To find the strain along [001] under uniaxial stress at which ScCd4 (I4/m) has a mean nearest-neighbour distance of 2.943 Å (within 0.002 Å), I ran a series of PBEsol calculations with GPAW. Runs are only possible at -3, -2, -1 and 0 %, so the answer has to come from one of those settings.

Starting at 0 %, the calculation yields 2.935 Å.

The first run used the setting at the very end of the range, and its result was too low, so the search continued with the settings on the only side left, beginning with −2 %. It gave 2.954 Å.

From a straight line through the last two runs, the target should be met at around −0.8 %. The closest setting is −1 %, and it gives 2.944 Å.

That meets the target within the tolerance, so we can stop here.